The task is to find, among 14 crystals of space group Cm, a crystal with an effective hole mass of 0.35 mₑ within 0.06 mₑ. We use PBE in CP2K 2026.2 and treat the candidates one by one. We take the crystal structures from relaxations carried out beforehand with PBEsol. The following table gives, for every candidate, the minimum direct gap known from earlier calculations.

| candidate | minimum direct gap (eV) |
|---|---|
| AlIn5As2P4 | 0.664 |
| ZrSnPb2O6 | 2.446 |
| YSc3B2N6 | 2.318 |
| Al3InO6 | 3.438 |
| YSc3Ga2N6 | 2.012 |
| AlGa7As5P3 | 0.942 |
| AlGa5N6 | 2.243 |
| ScAl3Ga2N6 | 3.166 |
| YSc3Al2N6 | 2.599 |
| Mg3CdO4 | 1.983 |
| HfTiN2O | 1.762 |
| ZnCd6Te6S | 0.677 |
| Al3Ga2P4N | 1.133 |
| Al2InP3 | 1.825 |

Earlier calculations on crystals of space group Cm reveal a trend: the crystals with a larger minimum direct gap mostly show a larger effective hole mass as well. The search follows this trend.

A first calculation, for HfTiN2O, returns 0.82 mₑ.

This result is too high, so we turn to a crystal with a smaller minimum direct gap: Al3Ga2P4N, whose minimum direct gap is 1.133 eV. It gives 0.32 mₑ.

The crystal therefore satisfies the condition, and the search stops here.